Our task is to find the thickness of a film with (110) faces that brings the density of states near the Fermi level of NiH (rock salt) to 0.648 states/eV per atom, within 0.020 states/eV per atom. Each trial is a calculation with LDA, run in FLEUR. Before these calculations, each structure had been relaxed with r2SCAN. Only a fixed set of settings can be run: 3.9, 6.5, 9.1 and 11.7 Å.

The search begins at 11.7 Å, and this run gives 0.534 states/eV per atom. The opening run, at one extreme of the settings, fell short of the target. Because of this, only settings on one side are left. We try 6.5 Å next and obtain 0.659 states/eV per atom. That is close enough to 0.648 states/eV per atom, and we can stop here.